Suppose we need Sr2HfSnO6 (C2/m) with a mean nearest-neighbour distance of 2.1682 Å, within 0.0010 Å. Which biaxial strain in the (001) plane achieves this? Calculations with PBE in VASP will tell. Calculations are available only at the following settings: -1, 0, +1 and +2 %.

We begin at 0 % and obtain 2.1714 Å. So far the result is too high. We know that stretching a crystal usually moves its atoms apart. Following that, the next run uses −1 % and yields 2.1646 Å. Both neighbours, −1 % and 0 %, miss the target of 2.1682 Å, although it lies between their results. The nearer is 0 %, with 2.1714 Å. By linear interpolation, the target would be met at about −0.5 %.